For 9 films that contain gallium, the ionisation energy is not yet known. The crystal that reaches 4.6 eV, within 0.1 eV, is located by calculating the candidates successively with PBE+D3(BJ) in GPAW. These calculations start from structures that had been relaxed with PBEsol. Listed below is the band gap of each candidate, as found in earlier calculations.

| candidate | crystal structure | film | band gap (eV) |
|---|---|---|---|
| AlGa2N3(010) | Imm2 | 14.2 Å | 2.2 |
| AlGaSbP(11-20) | P3m1 | 6.1 Å | 0.4 |
| AlGa2BAs4(11-20) | P3m1 | 5.8 Å | 0.2 |
| Al2GaAs2P(11-20) | P3m1 | 7.9 Å | 1.1 |
| GaAlSb2(11-20) | R3m | 4.3 Å | 1.3 |
| Ga2AsP(010) | Cm | 5.9 Å | 1.0 |
| GaInBiSb(11-20) | R3m | 4.5 Å | 0.9 |
| GaIn2AsN2(11-20) | P3m1 | 7.2 Å | 0.3 |
| GaAlP2(11-20) | P3m1 | 5.8 Å | 1.2 |

The selection is guided by a trend found earlier for films that contain gallium: those with a larger band gap tend to have a higher ionisation energy. Starting with GaAlP2(11-20), one obtains an ionisation energy of 5.6 eV. Being too high, this result points to a crystal with a smaller band gap. The choice falls on GaIn2AsN2(11-20) (0.3 eV), which yields 4.6 eV. This crystal is the one sought, and the search concludes after two runs.